At which biaxial strain in the (100) plane does the density of La3Ti2AlO9 (P4/mmm) reach 6.513 g/cm³, within 0.010 g/cm³? Calculations with r2SCAN in the unnamed plane-wave code are used to find it. Only the settings -1, 0, +1 and +2 % are available for runs.

The first run, at 0 %, gives 6.434 g/cm³. The search moves to −1 %, because the value is too low and stretching a crystal usually lowers its density. At −1 % the result is 6.519 g/cm³. That meets the target of 6.513 g/cm³. Search complete.